Which of 10 films with (11-20) faces reaches an electron affinity of 4.47 eV, within 0.07 eV? Each candidate is calculated in turn with PBEsol in Quantum ESPRESSO. The following table gives, for each candidate, the band gap obtained in earlier calculations.

```
candidate         crystal structure    film  band gap (eV)
ZnCdO2(11-20)                  P3m1  10.1 Å          0.651
AlH3(11-20)                    R-3c   8.8 Å          2.078
In2SbP(11-20)                   R3m   6.6 Å          0.268
In3SbPN(11-20)                 P3m1   8.1 Å          0.189
BaCa2S3(11-20)                P-3m1   6.2 Å          1.446
CaCuP(11-20)               P6_3/mmc   4.0 Å          0.934
Ga4InP5(11-20)                  R3m   7.8 Å          1.174
MgTiIn2N4(11-20)              P-6m2   5.3 Å          0.242
MgZnSe2(11-20)                  R3m  10.2 Å          2.129
Zn4HgS5(11-20)                  R3m   5.8 Å          1.929
```

The choice is guided by earlier results for films with (11-20) faces, in which the electron affinity is mostly smaller where the band gap is larger.

The search starts with MgTiIn2N4(11-20), which gives 4.26 eV.

This result is too low, so a crystal with a smaller band gap is taken next: In3SbPN(11-20), with a band gap of 0.189 eV. It gives 4.44 eV.

This crystal is therefore the one sought, found after two runs.